**Candidates for a given band gap from crystals of three elements**

The question is which of 12 crystals of three elements has a band gap of 1.8 eV, within 0.1 eV. The band gap is calculated one candidate at a time with PBE0 in PySCF 2.15.1. The crystal structures were relaxed beforehand with r2SCAN. The following table gives the mean atomic mass of all candidates. These values were available before the search.

| candidate | structure | mean atomic mass (u) |
|---|---|---|
| Al3Sb2As | I-4m2 | 66.6 |
| CsInSe | Cmcm | 108.9 |
| KAgBr2 | P-3m1 | 76.7 |
| Ba3AsN | Pm-3m | 100.2 |
| Al4Sb3As | Amm2 | 68.5 |
| SnPbO3 | cubic perovskite | 74.8 |
| SnPb3S4 | P4/mmm | 108.6 |
| CsScI4 | Cmmm | 114.2 |
| ScInN2 | Pmc2_1 | 46.9 |
| GaAgSe2 | I-42d | 83.9 |
| SiGeO4 | Cmmm | 27.5 |
| Ga3AlN4 | P3m1 | 36.5 |

Earlier results for crystals of three elements show that those with a higher mean atomic mass mostly have a smaller band gap. This trend guides the choice of candidates. The search begins with CsInSe, which gives a band gap of 1.1 eV. The result falls short of the target. So we choose Ba3AsN, whose mean atomic mass is lower at 100.2 u. Its result is 0.9 eV. Against the trend, Ba3AsN gives a result further from the target. The search goes on, with mean atomic mass as a guide but not a rule. Since the value is too low, GaAgSe2 follows, its mean atomic mass being lower at 83.9 u. It yields 1.7 eV. This crystal meets the requirement. The search ends after three runs.